## The biaxial strain in the (100) plane at which SiO2 (I-42d) reaches the wanted effective hole mass

To find the biaxial strain in the (100) plane at which SiO2 (I-42d) has an effective hole mass of 3.992 mₑ (within 0.100 mₑ), I did a series of SCAN+rVV10 runs with VASP. Bear in mind that the only settings available for runs are -2.4, -1.2, 0 and +1.2 %.

At 0 %, the starting point, the result was 3.678 mₑ. Too low, then, though from one point there's no telling which way to go. I therefore did a second run at -1.2 %, which came out at 4.339 mₑ. So the search ends without a match. The target, 3.992 mₑ, falls between the results for the neighbouring settings -1.2 % and 0 %, and neither is within the tolerance. The closest result is 3.678 mₑ, for 0 %. On a straight line between the two, the target would be met at about -0.6 %.